Selecting a crystal with a prescribed maximum zone-centre phonon frequency without LO shift from crystals of space group R-3m

The task is to identify which of 11 crystals of space group R-3m reaches a maximum zone-centre phonon frequency without LO shift of 490.99 cm⁻¹ within 20.00 cm⁻¹. Calculations with MACE-MPA-0 in MACE 0.3.16 treat one candidate at a time. The table below lists the volume per atom of every candidate, taken from earlier calculations.

| candidate | volume per atom (Å³) |
|---|---|
| LuSiO | 16.1 |
| Zr5C2N3 | 12.5 |
| Mg6CuS7 | 17.5 |
| In2CO | 14.1 |
| Sc3S2 | 19.5 |
| ScZn2Al3O8 | 10.4 |
| Fe5Pd3Pt2 | 14.4 |
| MgCd4O5 | 12.8 |
| NaCrSe2 | 21.3 |
| Cu5Pt | 15.6 |
| InAlN2 | 10.7 |

For crystals of space group R-3m, earlier results indicate that the volume per atom and the maximum zone-centre phonon frequency without LO shift mostly move in opposite directions: a larger volume per atom tends to accompany a smaller value of maximum zone-centre phonon frequency without LO shift. The choice of candidates follows this.

For In2CO, the first candidate, the calculation gives 399.13 cm⁻¹.

To raise the value, the next candidate is Zr5C2N3, with a smaller volume per atom of 12.5 Å³. Its result is 543.47 cm⁻¹.

From a linear estimate, the target corresponds to a volume per atom of about 13.1 Å³. The search continues with MgCd4O5, whose volume per atom of 12.8 Å³ is nearest, and obtains 460.96 cm⁻¹.

No untried candidate has a volume per atom between 12.5 Å³ and 12.8 Å³, which is the range that the guiding rule and the results so far indicate for the wanted crystal. The search therefore stops at this point. Its closest result was the value of 460.96 cm⁻¹ for MgCd4O5.